# Search among crystals that contain scandium for a given formation energy

Among 10 crystals that contain scandium, a crystal with a formation energy of -0.83 eV/atom ± 0.10 eV/atom is sought. Candidates are calculated one by one with r2SCAN in VASP.

Earlier calculations give the following values of the mean nearest-neighbour distance for the candidates.

```
candidate              mean nearest-neighbour distance (Å)
ScAuF4 (R-3m)                                         2.16
ScGaGe (P6_3/mmc)                                     2.71
Sc5Al3N8 (R-3m)                                       2.15
YScTa2O8 (P2)                                         1.97
ScRhSe (half-Heusler)                                 2.62
Sc2PbB2Se7 (R32)                                      2.17
ScTaSn2O6 (P4/mmm)                                    2.14
ScF3 (ReO3 type)                                      2.02
ScNbC2 (P4/mmm)                                       2.25
Sc2AlInO6 (R3)                                        1.98
```

Earlier results for crystals that contain scandium show that those with a larger mean nearest-neighbour distance mostly have a higher formation energy. This guides the choice of candidates. Starting with ScTaSn2O6 gives -2.41 eV/atom. The result is too low. ScNbC2, with a larger mean nearest-neighbour distance of 2.25 Å, follows and gives -0.76 eV/atom. This meets the target within the tolerance, and the search among the crystals ends here.